This page records a search for the biaxial strain in its plane that brings the film height of PbSeO3 (single layer) to 2.56 Å (tolerance 0.01 Å), using PBEsol as implemented in Quantum ESPRESSO. Calculations are available only at -0.75, 0, +0.75 and +1.5 %.

The value obtained at 0 %, the starting point, is 2.63 Å. The value is too high. To establish which way to move, a further run is made at +1.5 %, with the result 2.51 Å. The last two runs, joined by a straight line, point to approximately +0.87 %. At +0.75 %, the closest available setting, the value is 2.56 Å. The result is within the tolerance, so no further runs are needed. The search required three runs in total.